**Finding a crystal with the right Fermi velocity among crystals that contain nitrogen**

Which of these 9 crystals that contain nitrogen has a Fermi velocity of 4.7 ×10⁵ m/s? We accept anything within 0.1 ×10⁵ m/s and check candidates one by one with LDA calculations in FLEUR MaX-R8.1. One thing to keep in mind is that the structures were relaxed with r2SCAN+D3(BJ) before these calculations were done.

Here is the mean atomic mass of each candidate, known before the search starts.

| candidate | mean atomic mass (u) |
|---|---|
| Ca2N (R-3m) | 31.4 |
| CuN2 (fluorite) | 30.5 |
| Ba2N (R-3m) | 96.2 |
| MoN (C2/m) | 55.0 |
| MoN (rock salt) | 55.0 |
| Mo2N (R-3m) | 68.6 |
| ZnSiN2 (P-6m2) | 30.4 |
| Sr2N (R-3m) | 63.1 |
| MoN (WC type) | 55.0 |

We can use a trend from earlier results: among crystals that contain nitrogen, when the mean atomic mass goes up, the Fermi velocity mostly goes down. So when the Fermi velocity should be lower, we pick a candidate whose mean atomic mass is higher.

We begin with CuN2. The calculation gives 6.6 ×10⁵ m/s. The result exceeds the target, so a higher mean atomic mass is needed. Sr2N has 63.1 u and gives 4.6 ×10⁵ m/s. So this crystal is the one we wanted, and we are done.